Which biaxial strain in the (100) plane gives Li2CoRhO4 (C2/m) a volume per atom of 8.88 Å³, within 0.01 Å³? We find out by calculation with PBE in VASP. Runs are available only at -1.5, -1, -0.5 and 0 %.

The search starts at 0 %, which gives 8.95 Å³.

So far the value is too high. We know that stretching a crystal usually gives it more volume. The search therefore moves to -0.5 %. The result is 8.89 Å³.

The target was 8.88 Å³. This result lies within the tolerance, so we stop after two runs.